Dependence of the mean nearest-neighbour distance of BP (zinc blende) on share of B replaced by Al

To locate the share of B replaced by Al that brings the mean nearest-neighbour distance of BP (zinc blende) to 2.38 Å (tolerance 0.02 Å), we carried out a series of PBE calculations with VASP 6.6.1. Calculations are available only at the following settings: 0, 25, 50, 75 and 100 %.

At 25 %, the calculation gives 2.06 Å. This is too low, and since the direction of change is not yet known, a second run was made at 50 %. It gives 2.13 Å. The last step went in the right direction but not far enough, so the next run was made further on, at 100 %. It gives 2.38 Å. The tolerance is thus satisfied, and the search terminates after three runs.